The strain along [110] under uniaxial stress at which Si (diamond) attains a volume per atom of 19.943 Å³, within 0.020 Å³, is sought through calculations with PET-OMAD-S in UPET 0.3.1. The computed data cover only the settings -2, -1, 0, +1 and +2 %.

Run one, at 0 %, gives 20.050 Å³. The value so far is too high. Since stretching a crystal usually gives it more volume, the next run uses -2 %, which gives 19.834 Å³. By a straight line through the two latest runs, the target lies at about -1.0 %, so -1 % is next, giving 19.941 Å³. This is within the tolerance of the target, and the search ends.

The runs are tabulated below in order of execution.

```
strain (%)  volume per atom (Å³)
0                         20.050
-2                        19.834
-1                        19.941
```